Screening crystals that contain lithium for a target band gap

I search 10 crystals that contain lithium for a band gap of 6.15 eV, within 0.20 eV, calculating each candidate in turn with r2SCAN in the unnamed plane-wave code. For each candidate, the mean nearest-neighbour distance from earlier calculations is:

```
candidate,mean nearest-neighbour distance (Å)
LiTiO2 (I4_1/amd),2.0199
LiC (Immm),1.7232
LiCrO2 (C2/m),2.0184
LiH2ClO (Cmcm),1.4313
LiSnP (P4/nmm),2.4794
Li2TaVO6 (R-3),1.9012
LiAu (CsCl type),2.6817
LiCr3O8 (Pnnm),1.6902
LiInCo4Se8 (F-43m),2.4180
LiNbSe3 (R3c),2.4713
```

Earlier results for crystals that contain lithium show that those with a larger mean nearest-neighbour distance mostly have a smaller value of band gap. I use this to choose the next candidate. First I calculate LiSnP and get 0.00 eV. Below the target. A crystal with a smaller mean nearest-neighbour distance comes next, LiH2ClO with 1.4313 Å, giving 6.17 eV. The result lies within the tolerance, so this crystal is the one sought.